### Finding a crystal with a set minimum direct gap among crystals of three elements

Which of 10 crystals of three elements has a minimum direct gap of 5.34 eV, within 0.10 eV? The minimum direct gap is calculated with PBEsol in Quantum ESPRESSO, one candidate at a time. For every candidate, the formation energy is already available from previous calculations and is listed below.

```
candidate         formation energy (eV/atom)
TiSi3O8 (P3m1)                         -2.89
AlGa4P5 (R3m)                          -0.44
Sr3GaN3 (P6_3/m)                       -0.76
Ca2MgO3 (Immm)                         -2.89
Al2GaN3 (Pmmn)                         -0.96
Li2Si2O5 (Ccc2)                        -2.70
Zr3Ge3N8 (R3)                          -0.74
ScSbO4 (Cmmm)                          -2.39
Mg4Sb2O (I4/mmm)                       -1.02
MgCdF4 (Cmmm)                          -2.81
```

Earlier results for crystals of three elements show that those with a higher formation energy mostly have a smaller minimum direct gap. This guides the choice of candidates. Starting with Zr3Ge3N8, the minimum direct gap comes out at 2.34 eV. The value falls short of the target, so the next candidate has a lower formation energy. Li2Si2O5, at -2.70 eV/atom, gives 5.31 eV. It meets the target 5.34 eV, and the search ends with this crystal.